This workflow looks for the pressure that brings the mean nearest-neighbour distance of CaZrO3 (cubic perovskite) to 2.203 Å, with a tolerance of 0.001 Å. The calculations use r2SCAN in VASP 6.6.1. The set of settings for which runs can be carried out is fixed to 0, 1.5, 3 and 6 GPa.

At 0 GPa, the first calculation gives 2.228 Å. A result that is too high can be corrected with a known relation, namely that pressure usually brings the atoms closer together. Following it, the search continues at 1.5 GPa, which gives 2.221 Å. From the last two runs, a linear estimate puts the target at about 5.4 GPa. The run is made at 6 GPa, the nearest available setting, and gives 2.203 Å. That is close enough to the target of 2.203 Å, and the search stops after three runs.